## Searching crystals of space group Cmcm for a given maximum zone-centre phonon frequency without LO shift

We search 12 crystals of space group Cmcm for a maximum zone-centre phonon frequency without LO shift of 821.05 cm⁻¹, within 20.00 cm⁻¹. The calculations use SevenNet-l3i5 in SevenNet 0.13.0. One candidate is done at a time.

Each candidate has a known bulk modulus from earlier work. The values are these:

| candidate | bulk modulus (GPa) |
|---|---|
| Sb3N5 | 150.68 |
| CaHf2O5 | 145.56 |
| LaTiGe2 | 81.30 |
| ThFeSe3 | 107.38 |
| InCuAu | 97.44 |
| YAlGa | 70.16 |
| ThCdSe3 | 66.03 |
| ZnGe2O5 | 166.10 |
| ZnSi2O5 | 168.31 |
| Hf3Co2Ge3 | 158.26 |
| ThZnSe3 | 67.52 |
| Co4Pd | 209.84 |

For crystals of space group Cmcm, a higher bulk modulus mostly goes with a higher maximum zone-centre phonon frequency without LO shift. We use this to pick the next candidate.

First candidate: CaHf2O5, giving 706.32 cm⁻¹. The last result is too low. So a crystal with a higher bulk modulus is next: ZnGe2O5, with 166.10 GPa. It gives 802.47 cm⁻¹. The tolerance is met, so this is the crystal we wanted.